# A target mean nearest-neighbour distance among crystals that contain sodium

Among 13 crystals that contain sodium, one with a mean nearest-neighbour distance of 2.844 Å is sought, within 0.060 Å. The mean nearest-neighbour distance comes from r2SCAN runs in GPAW, one candidate after the other. Known mean atomic mass of the candidates:

```
candidate          mean atomic mass (u)
NaZnCO3F (P-6m2)                   23.9
NaO (P-62m)                        19.5
NaPSe2 (C2/m)                      53.0
RbNaS (P4/nmm)                     46.8
Na3Bi (Fm-3m)                      69.5
Na2TeO3 (Pma2)                     36.9
Na4PtRuSb4 (C2/m)                  87.5
NaBiPI (R3m)                       97.5
NaSbO3 (P4/mbm)                    38.5
NaHO (Cmcm)                        13.3
Rb3NaH4 (Fmm2)                     35.4
Na2ScAgF6 (Fm-3m)                  31.3
Na2HgSn (F-43m)                    91.3
```

For crystals that contain sodium, earlier results link a higher mean atomic mass to a larger mean nearest-neighbour distance in most cases, which helps pick the next candidate.

The search starts with Na2ScAgF6, which gives 2.243 Å. Too low. Next comes NaPSe2, with a higher mean atomic mass of 53.0 u. Result: 2.448 Å. Linear estimate: a mean atomic mass of about 94.9 u. Nearest remaining candidate: NaBiPI, at 97.5 u. Result: 2.936 Å. The last two results, joined by a straight line, reach the target at a mean atomic mass of about 89.1 u. Of those left, Na4PtRuSb4 (87.5 u) is closest. It gives 2.838 Å. Na4PtRuSb4 meets the target with 2.838 Å, after four runs.